## Searching crystals that contain indium for a target mean nearest-neighbour distance

Which of 15 crystals that contain indium has a mean nearest-neighbour distance of 2.19 Å, within 0.03 Å? The mean nearest-neighbour distance is calculated with PBEsol in VASP 6.6.1, one candidate at a time.

The table below gives the known mean atomic mass of each candidate.

| candidate | structure | mean atomic mass (u) |
|---|---|---|
| ScInSeO2 | P2/m | 54.1 |
| In2B3As5 | Imm2 | 63.7 |
| In2CdSeS3 | P1 | 73.9 |
| Ga3In3As5N | Pm | 78.5 |
| Al3In2SbAs4 | Cm | 73.2 |
| Al2In5Sb2P5 | R3m | 73.3 |
| Hf2InN3 | Immm | 85.6 |
| AlIn4As5 | Cm | 86.1 |
| Ga3In3AsP5 | P3m1 | 65.3 |
| AlGaIn2Te2Se2 | C2 | 92.4 |
| Al4GaInN6 | P1 | 31.4 |
| Sc2InBN4 | P4/mmm | 33.9 |
| In2BAsN2 | Imm2 | 57.2 |
| ScAl2InSe6 | R3 | 68.8 |
| Mg5In | P-62m | 39.4 |

Among crystals that contain indium, a higher mean atomic mass has mostly gone with a larger mean nearest-neighbour distance in earlier results. The search uses this to pick candidates.

The search begins with AlIn4As5, whose mean nearest-neighbour distance is 2.56 Å.

Too high, so a lower mean atomic mass is wanted next. Ga3In3AsP5, with 65.3 u, gives 2.42 Å.

Above the target. Next is ScInSeO2, with a mean atomic mass of 54.1 u, which is lower. The calculation gives 2.17 Å.

That matches the target 2.19 Å within the tolerance, and the search ends after three runs.